PET-OMAD-S calculations in UPET are used to find the biaxial strain in the (001) plane at which the lattice thermal conductivity at 300 K of HfNiSn (half-Heusler) equals 13.7 W/(m K) to within 0.2 W/(m K). Runs are available at 0, +1.2, +2.4 and +3.6 % and at no other settings.

The search opens with a run at 0 %, which gives 14.6 W/(m K). With the first run at a limit of the range and its value too high, the remaining choices all lie on one side. The run at +2.4 % yields 12.3 W/(m K). The linear estimate from the last two runs is about +0.9 %. The nearest setting we can use is +1.2 %, and it gives 13.6 W/(m K). That is within the tolerance, and the search stops here, after three runs in total.